Using PBEsol in the unnamed plane-wave code, we look for the biaxial strain in the plane normal to [111] at which Cu3N (Pm-3m) reaches a volume per atom of 13.31 Å³, allowing 0.01 Å³ either way. Only a fixed set of settings is available for runs, namely -2.5, -2, -1.5, -1, -0.5 and 0 %.

Our first run is at -2 %, with a result of 13.20 Å³. Given that stretching a crystal usually gives it more volume, and with the last value too low, the search moves on to -1 %. That run gives 13.27 Å³.

A straight line through the last two runs reaches the target at about -0.43 %. The nearest available setting is -0.5 %, which gives 13.31 Å³. That lands within the tolerance, so we are done after three runs.